# Finding the strain along [0001] under uniaxial stress that gives LaLuIr6B4 (P6/mmm) a target density

I look for the strain along [0001] under uniaxial stress at which the density of LaLuIr6B4 (P6/mmm) comes to 15.27 g/cm³, within 0.01 g/cm³, using PET-OMat-S in UPET. My calculations cover -3, -1.5, 0, +1.5 and +3 % and nothing else.

My first run is at 0 % and yields 15.21 g/cm³.

Because stretching a crystal usually lowers its density and the current value is too low, the next setting to try is -1.5 %. It gives 15.27 g/cm³.

This result is within the tolerance, which ends the search after two runs.